I am looking for a crystal among 9 crystals that contain oxygen whose density is 5.896 g/cm³, give or take 0.100 g/cm³. Each candidate is calculated separately with PBEsol+U in VASP. The mean atomic mass of each candidate is known in advance, as listed here.

```
candidate  structure  mean atomic mass (u)
ZrTiO4         P-4m2                 33.85
VSnO4           Cmmm                 38.94
TiIrO4        P2_1/c                 50.68
MgBe3O4        I-42m                 14.42
MnGeO3           R3c                 35.11
Ba3CdP2O      P4/mmm                 86.05
HfSi2GeO8       Immm                 36.27
TiAu2MoO6     P4/mmm                 63.38
Ba2TiSnO6      Fm-3m                 53.72
```

I picked the candidate using earlier results for crystals that contain oxygen, where the density is mostly higher when the mean atomic mass is higher.

1. I began with TiAu2MoO6. Its density comes out as 8.866 g/cm³.
2. Above the target, so next comes ZrTiO4, whose mean atomic mass is lower at 33.85 u. It gives 5.366 g/cm³.
3. A linear estimate from the last two results points to a mean atomic mass near 38.32 u. The closest remaining crystal is VSnO4, at 38.94 u, which gives 5.850 g/cm³.

The result meets the target value 5.896 g/cm³, so this is the crystal I was looking for.